The question addressed is which strain along [0001] under uniaxial stress brings the transverse strain of Cu (hcp) to -0.19 %, within 0.04 %. Answers are obtained from PBEsol calculations carried out in VASP. Calculations are available only at the following settings: -1.6, -0.8, +0.8 and +1.6 %.

The initial setting is +1.6 %. This gives -0.34 %.

The result up to this point is too low. Given that a crystal that is stretched in one direction usually shrinks across it, the setting -0.8 % is examined next. It gives 0.20 %.

Drawing a straight line through the two most recent points, one expects the target at roughly +0.93 %. The run at +0.8 %, the nearest available setting, gives -0.18 %.

This is within the tolerance around the target, and no further runs are needed. The search required three runs in total.

The table that follows lists each of the runs described above, ordered as they were performed.

```json
[
  {"strain (%)": 1.6, "transverse strain (%)": -0.34},
  {"strain (%)": -0.8, "transverse strain (%)": 0.20},
  {"strain (%)": 0.8, "transverse strain (%)": -0.18}
]
```